### Finding the pressure that gives Pd (fcc) a target Fermi velocity

The question here is at which pressure the Fermi velocity of Pd (fcc) reaches 3.060 ×10⁵ m/s, within 0.006 ×10⁵ m/s, and we answer it with LDA (VWN) calculations in FLEUR. The geometries were taken from an earlier relaxation with PBEsol. Only the settings 0, 2.5, 5 and 7.5 GPa are available for runs, so the search is limited to these.

Starting from 0 GPa, the result is 3.018 ×10⁵ m/s.

The first run used the setting at the very end of the range, and its result came out too low. That leaves only the settings on one side of it, so the next run used 5 GPa, which gave 3.104 ×10⁵ m/s.

Drawing a straight line through the last two results puts the target near 2.4 GPa, so we run at 2.5 GPa, the closest setting available, and get 3.062 ×10⁵ m/s.

That is close enough to the target of 3.060 ×10⁵ m/s, and no further runs are needed.